# Finding a crystal with a wanted formation energy among crystals of space group Pm-3n that contain molybdenum

Among 10 crystals of space group Pm-3n that contain molybdenum, I looked for one with a formation energy of -0.1033 eV/atom, within 0.0200 eV/atom, calculating the formation energy with PBE in VASP for one candidate at a time.

For each candidate, the volume per atom has been calculated previously and is given in the following table.

```json
[
  {"candidate": "Mo3Si", "volume per atom (Å³)": 14.8},
  {"candidate": "Mo3Ge", "volume per atom (Å³)": 15.3},
  {"candidate": "GaMo3", "volume per atom (Å³)": 15.3},
  {"candidate": "W3Mo", "volume per atom (Å³)": 16.1},
  {"candidate": "IrMo3", "volume per atom (Å³)": 15.5},
  {"candidate": "AlMo3", "volume per atom (Å³)": 15.3},
  {"candidate": "MoGe3", "volume per atom (Å³)": 16.3},
  {"candidate": "AgMo3", "volume per atom (Å³)": 16.0},
  {"candidate": "PtMo3", "volume per atom (Å³)": 15.7},
  {"candidate": "TiMo3", "volume per atom (Å³)": 16.0}
]
```

The search was guided by a trend seen in earlier results for crystals of space group Pm-3n that contain molybdenum, namely that a larger volume per atom mostly comes with a higher formation energy.

The first calculation, for AgMo3, gave 0.3901 eV/atom. As the value was too high, I moved to Mo3Si, whose volume per atom of 14.8 Å³ is smaller. It gave -0.3204 eV/atom. The result being too low, the next candidate was Mo3Ge, which has a larger volume per atom (15.3 Å³). It gave -0.1476 eV/atom. That is too low, so I took a crystal with a larger volume per atom next: IrMo3, with a volume per atom of 15.5 Å³. It gave -0.1009 eV/atom. The search can stop here, as this crystal matches the target value, -0.1033 eV/atom.